At what pressure does the lattice parameter a of Ga2PN (P3m1) come to 3.4511 Å, within 0.0050 Å? Calculations with PBEsol in VASP 6.6.1 provide the answer. Only a fixed set of settings could be run, namely 0, 2.5, 5 and 10 GPa.

A first run at 0 GPa resulted in 3.5026 Å. It is known that pressure usually shortens the lattice parameters. Because the current value was too high, this pointed to 2.5 GPa as the next setting, and the run there gave 3.4748 Å. A straight line through the last two runs reaches the target at about 4.6 GPa. The nearest available setting is 5 GPa, and it gave 3.4498 Å. This is within the tolerance, so the search ended there after three runs.